**Screening films with (110) faces for a target electron affinity**

Aim: among 14 films with (110) faces, find one with an electron affinity of 3.62 eV, within 0.20 eV. Candidates are calculated one by one with PBEsol in GPAW 26.7.0. The geometries used here were relaxed with r2SCAN beforehand. The table lists the band gap of each candidate, as known from earlier calculations.

| candidate | crystal structure | film | band gap (eV) |
|---|---|---|---|
| AlN(110) | zinc blende | 7.8 Å | 2.347 |
| Pb2SeS(110) | P4/mmm | 6.0 Å | 1.484 |
| NaLuSeS(110) | I4_1md | 11.9 Å | 2.080 |
| TiRuTe(110) | half-Heusler | 10.7 Å | 0.285 |
| InSb(110) | zinc blende | 6.9 Å | 0.268 |
| CaC2(110) | I4/mmm | 13.5 Å | 1.375 |
| LiInO2(110) | I4_1/amd | 7.7 Å | 1.353 |
| BeSiAs2(110) | I-42d | 3.8 Å | 1.346 |
| SrMgSe2(110) | P4/mmm | 14.8 Å | 0.897 |
| Cd2Sn3O8(110) | C2/m | 10.9 Å | 1.064 |
| LiCl(110) | rock salt | 8.9 Å | 5.080 |
| Rb2SiF6(110) | Fm-3m | 12.2 Å | 6.660 |
| NaI(110) | rock salt | 11.3 Å | 3.086 |
| HfSnO4(110) | I4_1md | 4.8 Å | 2.314 |

The choice is guided by earlier results for films with (110) faces: a larger band gap has mostly come with a smaller electron affinity.

NaLuSeS(110) comes first. Its electron affinity is 2.86 eV. The result is too low. Next comes Cd2Sn3O8(110), whose band gap is smaller (1.064 eV). It gives 5.68 eV. Linear estimate: a band gap of about 1.806 eV. Nearest remaining candidate Pb2SeS(110) (1.484 eV), result 3.01 eV. The linear estimate from the last two results is a band gap of about 1.388 eV. The closest remaining candidate is CaC2(110), at 1.375 eV: 3.60 eV. The result meets the target of 3.62 eV, which ends the search with this crystal.